## Pb5Te2SeS2 (I4mm): finding the pressure that gives the wanted band gap

The task: find the pressure at which Pb5Te2SeS2 (I4mm) has a band gap of 0.549 eV, within 0.010 eV. We use r2SCAN in VASP for each run. Only a fixed set of settings can be run: 0, 0.5, 1, 1.5 and 2 GPa.

First run: at 1 GPa, we get 0.689 eV. Too high. We do not yet know which way the setting should move. A second run at 1.5 GPa gives 0.625 eV. Using a straight line through the last two runs, we expect the target near 2.09 GPa. The closest setting is 2 GPa, and it gives 0.551 eV. This is close enough to the target of 0.549 eV, and we stop after three runs.